Screening crystals that contain fluorine for a target band gap

We search 8 crystals that contain fluorine for a band gap of 0.461 eV, allowing 0.090 eV. The candidates are calculated one after another with WC, using FLEUR. Before these calculations, the structures had been relaxed with LDA.

The following table gives the known mean atomic mass for each candidate.

| candidate | structure | mean atomic mass (u) |
|---|---|---|
| NaYF4 | R-3m | 31 |
| Cs2YAgF6 | Fm-3m | 58 |
| Cs2TlFeF6 | Fm-3m | 64 |
| Cs2YAgF6 | P4/mmm | 58 |
| CsPbBr2F | P4/mmm | 104 |
| TiOF2 | P4/mmm | 25 |
| CsTlF3 | Fm-3m | 79 |
| NaTlF4 | R-3m | 51 |

Among crystals that contain fluorine, a higher mean atomic mass mostly goes with a smaller band gap, according to earlier results. We use this to choose the next candidate.

First, NaTlF4 is calculated. The result is 2.838 eV. The value exceeds the target, which points to a crystal with a higher mean atomic mass. Cs2TlFeF6 has 64 u, and its calculation gives 0.432 eV. The search is therefore complete after two runs, and this crystal is the answer.